This workflow searches for the pressure that brings the lattice parameter c of Ge3C2 (Imm2) to 30.7789 Å (tolerance 0.0600 Å). Each run is a rev-vdW-DF2 calculation in Quantum ESPRESSO. Calculations can be carried out only at 0, 4, 8 and 16 GPa, so any answer is restricted to these settings.

The first run, at 0 GPa, gives 31.4969 Å. Because pressure usually shortens the lattice parameters and the current value is too high, the workflow selects 4 GPa as the next setting. It returns 31.1344 Å. Drawing a straight line through the two most recent points suggests about 7.9 GPa. The closest setting that can be used is 8 GPa, yielding 30.8123 Å. As this falls within the tolerance, the search is complete after three runs.